Using PBE+D3(BJ) in Quantum ESPRESSO, I look for the biaxial strain in the (100) plane at which NaSbBr2Cl2 (Pm) reaches a mean nearest-neighbour distance of 2.7293 Å, within 0.0006 Å. Runs are available at 0, +1, +2 and +3 % and at no other settings.

Run one, at +2 %: 2.7367 Å.

So far the result is too high. Because stretching a crystal usually moves its atoms apart, the next run used +1 %. It gives 2.7331 Å.

A straight line through the last two runs reaches the target at about −0.1 %. The nearest available setting is 0 %, which gives 2.7293 Å.

This result lies within the tolerance of the target, and I stop after three runs.

For reference, I give the full list of runs in the order in which they were carried out.

| strain (%) | mean nearest-neighbour distance (Å) |
|---|---|
| 2 | 2.7367 |
| 1 | 2.7331 |
| 0 | 2.7293 |